For Si3Ge (P3m1), the biaxial strain in the (0001) plane was sought at which the in-plane stress equalled 4.324 GPa to within 0.500 GPa. All runs used PBE in GPAW. Only the settings -2.4, -1.2, +1.2 and +2.4 % were available for runs.

The starting point was +1.2 %. The result was 2.244 GPa. The last result was too low. The next setting, +2.4 %, was chosen on the side indicated by the fact that more stretching needs more tensile stress. It gave 4.391 GPa. The tolerance was met, and the search ended here.